Searching among crystals of space group I-4m2 that contain germanium for a crystal with a chosen Fermi velocity

This search looks among 9 crystals of space group I-4m2 that contain germanium for a Fermi velocity of 8.44 ×10⁵ m/s within 0.20 ×10⁵ m/s. Each candidate is calculated in turn with PBEsol in GPAW 26.7.0. Earlier calculations already provide mean nearest-neighbour distance for all candidates, summarised in this table.

| candidate | mean nearest-neighbour distance (Å) |
|---|---|
| GePb | 2.910 |
| PtGe | 2.553 |
| PdGe | 2.550 |
| MgCdGe | 2.789 |
| InGe | 2.813 |
| PtSiGe | 2.567 |
| NiPtGe | 2.448 |
| PdPtGe | 2.519 |
| GaGe | 2.651 |

Guiding the choice is a rule from earlier results for crystals of space group I-4m2 that contain germanium: a larger mean nearest-neighbour distance mostly comes with a higher Fermi velocity.

A first calculation on PdPtGe yields 9.80 ×10⁵ m/s.

Since the result is too high, NiPtGe is chosen next for its smaller mean nearest-neighbour distance of 2.448 Å, and it gives 8.52 ×10⁵ m/s.

The search is complete after two runs, since this crystal meets the target.